## Worked example: a target minimum direct gap among crystals that contain oxygen

Find, among 14 crystals that contain oxygen, one with a minimum direct gap of 7.427 eV within 0.200 eV. Each candidate is calculated in turn with RPBE+D3 in GPAW. Before these calculations, the crystal structures were relaxed with PBEsol.

The mean atomic mass of each candidate is already known:

```
candidate  structure  mean atomic mass (u)
CaZn5O6           R3                  38.6
SiGeO4          P2_1                  27.5
Ba3SO2        I4/mmm                  79.3
MgO        rock salt                  20.2
SnO2          P3_221                  50.2
AlGa3O6           Cm                  33.2
SiO2           I-42d                  20.0
Ba3TeO2       I4/mmm                  95.3
SnSiO4        P2_1/c                  35.1
SnCO4           P2_1                  32.5
BeO         P4_2/mnm                  12.5
Zn5CdO6           R3                  44.6
SiO2          P3_221                  20.0
Ge2SnO6         C222                  40.0
```

For crystals that contain oxygen, earlier results show that those with a higher mean atomic mass mostly have a smaller minimum direct gap, so the choice follows mean atomic mass.

1. The first candidate is SiO2 (P3_221), with a minimum direct gap of 6.351 eV.
2. This is too low, so a crystal with a lower mean atomic mass comes next: BeO, with a mean atomic mass of 12.5 u. It gives 7.365 eV.

This is the crystal sought, found after two runs.